Share of S replaced by Se as a control on the volume per atom of FeS2 (Pnnm)

Calculations with PBE in Quantum ESPRESSO are used to determine the share of S replaced by Se at which FeS2 (Pnnm) has a volume per atom of 13.6 Å³, to within 0.2 Å³. It should be kept in mind that the calculations were restricted to 0, 25, 50, 75 and 100 %.

The search opens with a run at 100 %, which gives 16.6 Å³. A value that is too high at the very end of the range leaves only one direction open. The search accordingly moves to 75 %, where the result is 15.9 Å³. The value approached the target but did not reach it. Moving on to 50 %, the result is 15.1 Å³. A linear estimate from the last two results places the target near 3 %. We therefore run at 0 %, the closest available setting, and obtain 13.6 Å³. This meets the target of 13.6 Å³ within the tolerance, which concludes the search after four runs.

All runs mentioned in this section appear in the table below, listed chronologically.

| share replaced (%) | volume per atom (Å³) |
|---|---|
| 100 | 16.6 |
| 75 | 15.9 |
| 50 | 15.1 |
| 0 | 13.6 |